Which of 10 crystals that contain gallium has an effective electron mass of 0.319 mₑ, within 0.050 mₑ? To find out, we calculate the effective electron mass for one candidate after another with r2SCAN in VASP.

The table below collects the band gap for every candidate, taken from earlier calculations.

| candidate | structure | band gap (eV) |
|---|---|---|
| GaCuW2O8 | C2/c | 0.9 |
| Y3Sc2GaN6 | P3m1 | 0.7 |
| AlGaIn3As4P | Cm | 0.7 |
| AlGaS3 | Cc | 2.8 |
| Sc3Ga2InN6 | C2 | 2.0 |
| AlGa2As2N | I-4m2 | 0.4 |
| Al5GaSb2As4 | Pmm2 | 1.3 |
| Al3Ga2InAs5P | Cm | 1.5 |
| Al4GaInAs6 | C222 | 1.7 |
| Sc3Al3GaB5N12 | P31m | 2.5 |

Among crystals that contain gallium, a larger band gap has mostly gone together with a larger effective electron mass in earlier results. We use this to choose the next candidate.

The search begins with Sc3Al3GaB5N12, at 1.297 mₑ. That is too high, so a crystal with a smaller band gap is next: Al5GaSb2As4, whose band gap is 1.3 eV. It gives 0.351 mₑ. This crystal therefore fulfils the search, which ends after two runs.